Which of 14 crystals of four elements has a formation energy of -0.45 eV/atom, within 0.10 eV/atom? We calculate the formation energy candidate by candidate with PBEsol in GPAW. Before the search starts, we list the mean nearest-neighbour distance of each candidate from earlier calculations.

```json
[
  {"candidate": "In2WMoAs2 (C2/m)", "mean nearest-neighbour distance (Å)": 2.7155},
  {"candidate": "Ti2Al12WMo (I4/mmm)", "mean nearest-neighbour distance (Å)": 2.6822},
  {"candidate": "CsKCa2Sb2 (Pmmm)", "mean nearest-neighbour distance (Å)": 3.3066},
  {"candidate": "NiIr2Mo2Si4 (P3m1)", "mean nearest-neighbour distance (Å)": 2.3918},
  {"candidate": "SiGePb2O8 (Pmmm)", "mean nearest-neighbour distance (Å)": 1.9388},
  {"candidate": "SrCaTi2O6 (Imm2)", "mean nearest-neighbour distance (Å)": 2.0283},
  {"candidate": "Pd3Ru3Si2Ge (P-6)", "mean nearest-neighbour distance (Å)": 2.4374},
  {"candidate": "ZrTiMoSi6 (P2)", "mean nearest-neighbour distance (Å)": 2.5521},
  {"candidate": "HfTi2VSi4 (Pmm2)", "mean nearest-neighbour distance (Å)": 2.5610},
  {"candidate": "PbSbClO2 (Cmcm)", "mean nearest-neighbour distance (Å)": 2.3826},
  {"candidate": "TaPt2WTe8 (P2/m)", "mean nearest-neighbour distance (Å)": 2.6969},
  {"candidate": "ScTa2VO8 (Imm2)", "mean nearest-neighbour distance (Å)": 1.9755},
  {"candidate": "Hf2NiPtSi2 (P2_1/m)", "mean nearest-neighbour distance (Å)": 2.4829},
  {"candidate": "HfSiGeO6 (P2)", "mean nearest-neighbour distance (Å)": 1.7064}
]
```

Earlier results for crystals of four elements show that those with a larger mean nearest-neighbour distance mostly have a higher formation energy. This guides the choice of the next candidate.

1. We start with TaPt2WTe8. The calculation gives -0.14 eV/atom.
2. This is too high, so we take a crystal with a smaller mean nearest-neighbour distance next: HfTi2VSi4, whose mean nearest-neighbour distance is 2.5610 Å. It gives -0.50 eV/atom.

The result lies within the tolerance. We take this crystal as the answer and end the search.